### The mean nearest-neighbour distance of NiPtRu2 (P2/m) versus the pressure, and where it meets the target

Using PBE in GPAW 26.7.0, I searched for the pressure at which NiPtRu2 (P2/m) has a mean nearest-neighbour distance of 2.628 Å, within 0.002 Å. Keep in mind that calculations could only be done for 0, 3, 6 and 12 GPa.

At 0 GPa, the first calculation comes out at 2.665 Å. Given that pressure usually brings the atoms closer together and that the result is too high, 6 GPa is next. That run returned 2.646 Å.

A straight line through the last two runs reaches the target at about 11.7 GPa. The nearest available setting is 12 GPa, which gives 2.628 Å. With that, the target is met within tolerance and no further runs are needed.